### A search over the pressure for a target band gap of Ba2CaTeO6 (Fm-3m)

The task is to find the pressure that brings the band gap of Ba2CaTeO6 (Fm-3m) to 3.6 eV, within 0.1 eV. Each run is a calculation with PBE in the unnamed code. Runs are possible at 0, 3, 6 and 12 GPa, and at no other setting.

At 0 GPa, the starting point, the value is 3.1 eV. The value from the first run is too low. That run used the outermost setting, so nothing lies further in that direction. We therefore turn to 3 GPa, and obtain 3.3 eV. A linear estimate from the last two results points to about 7.5 GPa. We take the closest setting, 6 GPa, and obtain 3.5 eV. The result is close enough to 3.6 eV. The search is complete after three runs.